For LiBr (rock salt), the question is which share of Br replaced by I brings the longitudinal speed of sound to 3.28 km/s, within 0.04 km/s. This is answered by calculations with LDA in Quantum ESPRESSO. Runs are limited to 0, 25, 75 and 100 %, and no intermediate settings are available.

At 75 %, the starting point, the result is 3.41 km/s. As the result is too high and the direction of change is not yet known, a second calculation follows at 25 %. It yields 3.78 km/s. A linear estimate from the last two results places the target near 93 %. We therefore run at 100 %, the closest available setting, and obtain 3.28 km/s. The deviation from the target is now within the tolerance. In all, three runs were made.